Dependence of the mean nearest-neighbour distance of Zr2AlC (P6_3/mmc) on thickness of a film with (10-10) faces

The thickness of a film with (10-10) faces at which the mean nearest-neighbour distance of Zr2AlC (P6_3/mmc) reaches 2.3689 Å, within 0.0030 Å, is sought by calculations with r2SCAN in the unnamed code. Runs are possible only at the following settings: 5.7, 8.5, 11.4 and 14.2 Å.

The search is started at 14.2 Å, where 2.4213 Å is obtained. 11.4 Å was chosen next and gave 2.4065 Å. It was selected because the first run, made at an extreme setting, gave a value that was too high, which leaves only the settings on one side. The change was in the right direction but too small. A further step to 8.5 Å is made and gives 2.3925 Å. As the last step fell short, the search continues in the same direction at 5.7 Å, where 2.3695 Å is found. With this, 2.3689 Å is reached within the tolerance, and no further setting is tried.

The runs described above are collected in the following table in chronological order.

| thickness (Å) | mean nearest-neighbour distance (Å) |
|---|---|
| 14.2 | 2.4213 |
| 11.4 | 2.4065 |
| 8.5 | 2.3925 |
| 5.7 | 2.3695 |